Calculations with PBEsol, run in GPAW 26.7.0, were used to find the pressure that brings the lattice parameter c of Rb3CrBr6 (I4/mmm) to 11.4979 Å, allowing a deviation of 0.0300 Å. For this question the available runs cover 0, 2, 4 and 8 GPa only.

The first run, at 0 GPa, gives 11.6939 Å.

Given that pressure usually shortens the lattice parameters, a result that is too high calls for a move toward 4 GPa. The run there gives 11.3048 Å.

A linear estimate from the last two results puts the target near 2.0 GPa, so the next run is at 2 GPa, the closest setting available, and gives 11.4794 Å.

The result lies within the allowed deviation from the target, so the search ends after three runs.